# Which of the crystals that contain tantalum has the wanted minimum direct gap

Which of 10 crystals that contain tantalum has a minimum direct gap of 3.19 eV, within 0.10 eV? The minimum direct gap is calculated with r2SCAN in the unnamed plane-wave code, one candidate at a time. The mean nearest-neighbour distance of the candidates, from earlier calculations, is as follows.

```
candidate         mean nearest-neighbour distance (Å)
Ta2O5 (Pmmn)                                    1.901
TaAlPb2O6 (Pmm2)                                2.053
LiTaO3 (R-3)                                    1.954
MgZrTa2O8 (P2)                                  1.953
Ca3Ta2O8 (R-3m)                                 1.946
TaNbO5 (P1)                                     1.923
K2TaBiO6 (Fm-3m)                                2.171
LaTaO4 (C2/c)                                   1.983
TaNb2N3 (Cm)                                    2.215
TaAg2AsO6 (R-3)                                 1.972
```

In crystals that contain tantalum, as earlier results show, the minimum direct gap is mostly smaller where the mean nearest-neighbour distance is larger. This points to which candidate to take.

First, Ta2O5 is calculated. The result is 3.51 eV. This is too high, so the next candidate should have a larger mean nearest-neighbour distance: TaNbO5, with 1.923 Å. It gives 3.22 eV. This crystal meets the target of 3.19 eV within the tolerance, so it is the one we wanted.